Among 9 crystals of space group Pm, we looked for a band gap of 2.765 eV to within 0.100 eV, calculating one candidate at a time with r2SCAN+D3(BJ) in VASP. The structures used here had been relaxed beforehand with PBE.

The candidates and their already known mean atomic masses were as follows.

| candidate | mean atomic mass (u) |
|---|---|
| SiGe5P8 | 46 |
| Si2GeSn3N8 | 43 |
| In4Te2SeS | 103 |
| AlGaAsN | 46 |
| Ga4Te2SeS | 81 |
| ZnAl6SnN8 | 29 |
| SiGe5N8 | 36 |
| In4SbAs2N | 93 |
| Al4Te2SeS | 59 |

The choice followed earlier results for crystals of space group Pm, in which a higher mean atomic mass was mostly accompanied by a smaller band gap.

We started with AlGaAsN, which gave 0.000 eV. Too low. The next candidate, SiGe5N8, had a lower mean atomic mass of 36 u and came out at 2.817 eV. It was within the tolerance, so this crystal was the one sought and the search stopped.